The density of TiB2 (P6/mmm) is to reach 7.1 g/cm³ within 0.3 g/cm³. The share of Ti replaced by Hf needed is found by calculations with PBEsol in Quantum ESPRESSO. Runs are possible only at 0, 33.3, 66.7 and 100 %.

First run at 0 % gives 4.6 g/cm³.

Since the first run, at an extreme setting, fell short, the remaining candidates all lie on one side. 33.3 % gives 7.0 g/cm³.

The search is complete after two runs, as this result lies within tolerance.